Which of 11 crystals that contain calcium has a mean nearest-neighbour distance of 1.91 Å within 0.01 Å? To answer this, the mean nearest-neighbour distance was calculated candidate by candidate using MACE-MPA-0 in MACE 0.3.16. The candidates and their known values of mean atomic mass are given in the table below.

```
candidate               mean atomic mass (u)
CaMgO2 (Ama2)                          24.10
Ba2SrCaNb4O12 (I4/mmm)                 48.30
CaTi4Se8 (R-3m)                        66.41
CaTiO3 (P4mm)                          27.19
BaCaSn2O6 (P4mm)                       51.08
Ca3ZnO4 (P-6m2)                        31.20
CaTiN2 (I-42d)                         28.99
Ca2ZrTiO6 (P4/mmm)                     31.52
Ca2RuH6 (Fm-3m)                        20.81
CaMg2Hg3O6 (C2/m)                      65.54
Ca2ZrSnO6 (Fm-3m)                      38.61
```

Earlier results for crystals that contain calcium show that those with a higher mean atomic mass mostly have a larger mean nearest-neighbour distance. This trend guided the choice of candidates.

The search starts with CaTiO3, which gives 1.96 Å.

The value lies above the target. CaMgO2, whose mean atomic mass is lower at 24.10 u, was calculated next and gives 2.06 Å.

Contrary to the expected trend, the result for CaMgO2 is further from the target. The mean atomic mass is therefore not all that counts. Further candidates were calculated. To lower the result, a candidate with a lower mean atomic mass was selected: Ca2RuH6, with 20.81 u. It gives 1.91 Å.

This crystal is the one sought, and the search ends after three runs.